A target formation energy among crystals of space group P4/mmm that contain rhodium

The task is to find, among 9 crystals of space group P4/mmm that contain rhodium, a crystal with a formation energy of -0.1661 eV/atom, to within 0.0400 eV/atom, calculating one candidate at a time with r2SCAN in VASP 6.6.1. Here is the mean nearest-neighbour distance for each candidate, taken from earlier calculations:

```
candidate  mean nearest-neighbour distance (Å)
Al3RhIr2                                 2.584
PtRhMo6                                  2.778
Al3Ni2Rh                                 2.503
TaRh6W                                   2.705
Al2PtRh                                  2.611
Ta6PtRh                                  2.767
TaCo2Rh                                  2.613
TiAlRh2                                  2.637
TaNbRh6                                  2.736
```

Among earlier results for crystals of space group P4/mmm that contain rhodium, those with a larger mean nearest-neighbour distance mostly have a higher formation energy, so that is what guides the choice here.

Our first pick is TaRh6W. It comes out at -0.4421 eV/atom. The value is too low. The next choice is therefore PtRhMo6, which has a larger mean nearest-neighbour distance of 2.778 Å, and its result is 0.0091 eV/atom. A straight line through the last two results puts the target at a mean nearest-neighbour distance of about 2.750 Å. Among the candidates left, TaNbRh6 comes nearest with 2.736 Å, and it gives -0.6088 eV/atom. Drawing a straight line through the last two points, the target should sit near a mean nearest-neighbour distance of 2.766 Å. The closest remaining candidate is Ta6PtRh, at 2.767 Å, which gives -0.1812 eV/atom. That settles it: this crystal is the one we were looking for.